## Search over pressure for the bulk modulus of PtS (P4_2/mmc)

Calculations with PET-OMAD-S in UPET were used to find the pressure at which the bulk modulus of PtS (P4_2/mmc) came to 137.04 GPa, to within 3.00 GPa. Runs were available for 0, 2.5, 5, 7.5 and 10 GPa, and only for these.

A first run was made at 10 GPa. It gave 185.85 GPa. With the first run at the end of the range and its value too high, only one direction was left to search. The run at 7.5 GPa followed and returned 172.69 GPa. Taking a straight line through the previous two runs, the target lay at about 0.7 GPa. 0 GPa was the nearest setting available and gave 135.18 GPa. This lay close enough to 137.04 GPa, and the search was ended after three runs.